**Selection of a crystal with a target surface energy from films with (10-10) faces**

Among 13 films with (10-10) faces, a crystal is sought whose surface energy equals 1.5 J/m² to within 0.1 J/m². Candidates are calculated one after the other with PBE in VASP 6.6.1.

For each candidate, the mean nearest-neighbour distance has been obtained in earlier calculations. These values are as follows.

| candidate | crystal structure | film | mean nearest-neighbour distance (Å) |
|---|---|---|---|
| Al5Mo(10-10) | P6_322 | 4.3 Å | 2.65 |
| Sc(10-10) | hcp | 8.6 Å | 3.14 |
| RuMoP(10-10) | P-62m | 5.2 Å | 2.38 |
| Co(10-10) | hcp | 8.6 Å | 2.44 |
| FeGe(10-10) | P6/mmm | 5.7 Å | 2.42 |
| InSb(10-10) | wurtzite | 12.2 Å | 2.84 |
| Hf2NbN3(10-10) | P-3m1 | 5.5 Å | 2.07 |
| MgCdSe2(10-10) | P6_3mc | 7.5 Å | 2.54 |
| MgZrN2(10-10) | R-3m | 5.6 Å | 2.01 |
| Lu(10-10) | hcp | 12.2 Å | 3.35 |
| MnCrSe2(10-10) | P-3m1 | 13.2 Å | 2.61 |
| KAlMo2O8(10-10) | P-3m1 | 4.9 Å | 1.81 |
| WMoC2(10-10) | P-3m1 | 10.1 Å | 2.16 |

The choice is guided by earlier results for films with (10-10) faces, in which those with a larger mean nearest-neighbour distance mostly have a lower surface energy. A first calculation for RuMoP(10-10) yields 2.5 J/m². Since the value is too high, a candidate with a larger mean nearest-neighbour distance follows, namely InSb(10-10) with 2.84 Å. The calculation gives 0.3 J/m². A straight line through the last two results puts the target at a mean nearest-neighbour distance of about 2.59 Å. Of those left, MnCrSe2(10-10) comes nearest (2.61 Å), and it gives 0.5 J/m². With the value too low, FeGe(10-10) is chosen next for its smaller mean nearest-neighbour distance of 2.42 Å. Its result is 1.5 J/m². Having reached the target after four runs, the search ends with this crystal.